Among 14 crystals that contain gold, we seek one with a formation energy of -0.0680 eV/atom within 0.0100 eV/atom. The formation energy is calculated for one candidate at a time with r2SCAN+SOC in the unnamed code.

The following table gives the known mean atomic mass for all candidates.

```
candidate,structure,mean atomic mass (u)
AgAuPdSn2,P3m1,129.74
InAu6Bi5,R32,195.13
In7Au4Sb,P-43m,142.78
Rb2LiAu3,P-3m1,128.13
Ag3Au2,R-3m,143.51
In2AuBiSe2,I-4m2,132.26
RbLi2Au3,P-3m1,115.04
InAu2SnSb,P3m1,149.85
In7Au4Sn,P-43m,142.53
Cu3Au,Cu3Au type,96.90
Li2AuP,P6_3/mmc,60.46
AuBi,NiAs type,202.97
AuPb,NiAs type,202.08
In5Au6Bi,R32,163.74
```

As earlier results for crystals that contain gold show, candidates whose mean atomic mass is higher usually have a formation energy that is higher as well. The search is steered by this trend. Calculation of the formation energy of InAu6Bi5, the first candidate, gives -0.0260 eV/atom. With the result too high, InAu2SnSb is selected for its lower mean atomic mass (149.85 u). Its calculated value is -0.0730 eV/atom. This identifies the crystal sought, and no further candidates need to be examined.